**Crystals of space group Cmmm: selecting by formation energy**

The task is to find, among 10 crystals of space group Cmmm, one with a formation energy of -2.42 eV/atom, within 0.10 eV/atom. Candidates are calculated one by one with MACE-MPA-0 in MACE.

Known beforehand: the mean atomic mass of every candidate.

\begin{tabular}{lr}
\hline
candidate & mean atomic mass (u) \\
\hline
ZnCd3O4 & 58.33 \\
RuPbSe4 & 104.03 \\
LaGaInNi & 95.54 \\
AgRu3 & 102.77 \\
Zr2TiSiO8 & 32.20 \\
La2LuAl3O9 & 45.18 \\
TaNb & 136.93 \\
RuSnSe4 & 89.28 \\
Zr2Sn3O10 & 46.57 \\
RuGeSe4 & 81.60 \\
\hline
\end{tabular}

Earlier results for crystals of space group Cmmm show a trend. Those with a higher mean atomic mass mostly have a higher formation energy. This guides the choice.

First candidate: Zr2TiSiO8, giving -3.12 eV/atom.

Since the result is too low, the next candidate has a higher mean atomic mass. This is Zr2Sn3O10, with 46.57 u. Its result: -2.46 eV/atom.

The tolerance is met, so this is the crystal we wanted.